The task is to find the pressure that brings the lattice parameter c of Sr4CdHgGe2 (R-3m) to 25.97 Å, within 0.04 Å. Calculations with PBEsol in VASP answer it. At present the workflow accepts just the settings 0, 1, 2 and 4 GPa.

The first run, at 1 GPa, gives 26.54 Å.

The current value is too high, and pressure usually shortens the lattice parameters. The next run therefore uses 2 GPa and returns 26.32 Å.

By a linear estimate, the target lies at about 3.6 GPa. The run at 4 GPa, the nearest available setting, gives 25.98 Å.

The value is close enough to 25.97 Å, so no further runs follow.